## Maximum gap near the Fermi level among point defects in crystals that contain molybdenum

We look for a maximum gap near the Fermi level of 1.348 eV, within 0.070 eV, among 9 point defects in crystals that contain molybdenum. Each candidate gets its own PBEsol calculation in VASP. For each candidate, the distance to the site's neighbours is known from earlier calculations. The table shows these values.

```
candidate  crystal structure                            defect  mean distance to neighbours (Å)
MgMoO4                  P2/c        Ta-doped, cell of 24 atoms                            1.923
MoO3                       –                   12.5% Ta, sheet                            1.941
MoSeS                      –                      25% P, sheet                            2.405
WMoS4                      –                   16.7% In, sheet                            2.576
MgZnMo2O8                 P2        Ta-doped, cell of 24 atoms                            1.921
MoS2                       –  P-doped, sheet, cell of 36 atoms                            2.426
WMoO6                   Cmcm        Ta-doped, cell of 32 atoms                            1.937
K3Mo2IO7            P6_3/mmc         V-doped, cell of 26 atoms                            1.722
MoN2                P6_3/mmc        Nb-doped, cell of 24 atoms                            2.108
```

Earlier work on point defects in crystals that contain molybdenum links distance to the site's neighbours to maximum gap near the Fermi level. A larger distance to the site's neighbours mostly comes with a smaller maximum gap near the Fermi level. The choice of candidates follows this.

1. The search begins with V-doped K3Mo2IO7. The result is 2.964 eV.
2. The result is above the target, so we pick a crystal with a larger distance to the site's neighbours. This is MoSeS with 25% P, with 2.405 Å. It yields 1.410 eV.

Its result meets the target of 1.348 eV. This crystal is the answer.